This search targets a minimum direct gap of 0.776 eV, within 0.100 eV, among 10 crystals of space group Pmn2_1 that contain sulfur. Each candidate is calculated separately with PBE in the unnamed plane-wave code.

Below, each candidate is given with its mean nearest-neighbour distance from prior calculations.

| candidate | mean nearest-neighbour distance (Å) |
|---|---|
| CaSO4 | 1.6282 |
| FeTeS | 2.3674 |
| AlCuS2 | 2.2392 |
| MgAg2SiS4 | 2.2838 |
| CdSO4 | 1.6242 |
| MgCu2SiS4 | 2.2328 |
| ScCuS2 | 2.3444 |
| Li2MgSiS4 | 2.2474 |
| MgAu2SiS4 | 2.2436 |
| PbSO4 | 1.6641 |

The choice of the next candidate follows a trend seen in earlier results for crystals of space group Pmn2_1 that contain sulfur: a larger mean nearest-neighbour distance mostly accompanies a smaller minimum direct gap.

First, Li2MgSiS4 is calculated, yielding 3.351 eV. This is too high, so a crystal with a larger mean nearest-neighbour distance follows: ScCuS2, with 2.3444 Å. It gives 0.710 eV. The search concludes with this crystal, which matches the target.